### Dependence of the strain normal to the plane of Mg2SeS (P-4m2) on the biaxial strain in the (001) plane

This section determines the biaxial strain in the (001) plane that brings the strain normal to the plane of Mg2SeS (P-4m2) to -1.58 %, to within 0.30 %, using MACE-MPA-0+D3(BJ) as implemented in MACE. Calculations are available only at the settings -2, -1, +1 and +2 %.

A first calculation at +2 % gives a value of -2.99 %. It is established that a crystal that is stretched in a plane usually gets thinner across it. Since the value so far is too low, the search moved to +1 %, where the calculation gave -1.48 %. Since this value is within the tolerance of the target value, no further runs are needed. Exactly -1.58 % would correspond, by interpolation between the runs, to about +1.07 %.